This search asks which biaxial strain in the (0001) plane gives NiAs (NiAs type) an in-plane stress of -3.43 GPa, within 0.50 GPa. The calculations are done with PBEsol in the unnamed code. Runs can be done at -2, -1, +1 and +2 %, but not at any setting in between or beyond.

At +2 %, the first result is 4.53 GPa. So far the value is too high. Since more stretching needs more tensile stress, the next setting to try is +1 %, which gives 2.32 GPa.

From a straight line through the two latest results, the target should be reached at about -1.6 %. Running at -2 %, the nearest option, gives -5.08 GPa. A straight line through the last two runs reaches the target at about -1.3 %. The nearest available setting is -1 %, which gives -2.46 GPa. None of the available settings works. The target of -3.43 GPa falls between the results for the neighbours -2 % and -1 %, and both miss by more than the tolerance. Of the two, -1 % comes closest with -2.46 GPa. A straight line between the results suggests about -1.4 %.